# Finding the right pressure for a chosen volume per atom in ZrC (rock salt)

We look for the pressure that gives ZrC (rock salt) a volume per atom of 12.87 Å³, within 0.02 Å³. Each run is an r2SCAN calculation in the unnamed code. Runs were possible at a fixed set of settings only. These were 0, 2, 4 and 6 GPa.

The search begins at 0 GPa, with a result of 13.07 Å³. It is known that pressure lowers the volume per atom. With the value too high, the search turns to 4 GPa. The result there is 12.86 Å³.

The value is within the tolerance. No further runs are needed. An interpolation between the runs puts the exact value of 12.87 Å³ at about 3.81 GPa.